Goal: find the biaxial strain in the (001) plane at which the volume per atom of AlB2PN2 (I-4m2) reaches 9.000 Å³, within 0.030 Å³. We run PBEsol calculations in Quantum ESPRESSO. The only settings we can calculate are -2.4, -1.2, 0, +1.2 and +2.4 %.

We start at 0 % and get 9.306 Å³. The value so far is too high. Since stretching a crystal usually gives it more volume, the next run moves to -1.2 %, which gives 9.158 Å³. A straight line through the last two runs reaches the target at about -2.5 %. The nearest available setting is -2.4 %, and it gives 9.008 Å³. The value is close enough to 9.000 Å³, so the search closes after three runs.